We have 8 crystals of space group I4/mmm and want one whose mean nearest-neighbour distance is 2.5641 Å, give or take 0.0200 Å. The mean nearest-neighbour distance is calculated with VASP at the PBEsol level, one crystal at a time.

Before we start, here is the mean atomic mass of each candidate, which is known in advance.

```
candidate	mean atomic mass (u)
MnFeNi2Pt4	126.06
GdC2	60.42
Cu4Ag3	82.54
K2CuF4	31.10
Cd4Ag5	109.89
Cu3Au5	146.94
Sm2SbO2	90.90
HfTi2C3	51.71
```

In earlier results for crystals of space group I4/mmm, the mean atomic mass and the mean nearest-neighbour distance mostly rise together, with a higher mean atomic mass going with a larger mean nearest-neighbour distance. This tells us which candidate to pick. We start with MnFeNi2Pt4, whose mean nearest-neighbour distance comes out as 2.6399 Å. Since the value is too high, we look for a lower mean atomic mass. Cd4Ag5 has 109.89 u, and its result is 2.8799 Å. For Cd4Ag5, the result moved away from the target, not towards it. The mean atomic mass clearly does not tell the whole story, so the search goes on. We are above the target, so we go to Cu4Ag3, whose mean atomic mass is lower at 82.54 u. This gives 2.5720 Å. This is within the tolerance, so this crystal is the one we were looking for.